The question here is which of 13 crystals that contain boron has a Young's modulus of 345.7 GPa, within 20.0 GPa. The Young's modulus is calculated with PET-OMat-S in UPET, one candidate at a time.

For each candidate the formation energy is already known from earlier calculations. These values are collected below.

```
candidate	formation energy (eV/atom)
Li4GaBSb2 (R-3m)	0.004
MnFeB (P4/mbm)	-0.340
Al3GaB2N6 (P31m)	-1.029
CrMoB4 (P-6m2)	-0.412
VBC (P-6m2)	-0.170
ScTaB2 (Pmn2_1)	-0.647
FePdB2 (Imma)	-0.089
B4PN3 (Pm)	-0.599
In2B2AsP3 (Pm)	0.215
Fe2CoNiB2 (Pma2)	-0.257
Al2Ga3BN6 (P3m1)	-0.810
BP (wurtzite)	-0.409
DyLuIr6B4 (P6/mmm)	-0.687
```

Earlier results for crystals that contain boron show that those with a higher formation energy mostly have a lower Young's modulus. This guides the choice of the next candidate.

1. The search opens with FePdB2, whose Young's modulus is 236.6 GPa.
2. The result is too low. Following the rule of thumb, we pick BP, which has a lower formation energy of -0.409 eV/atom, and obtain 355.0 GPa.

That settles the search: this crystal is the one that was looked for.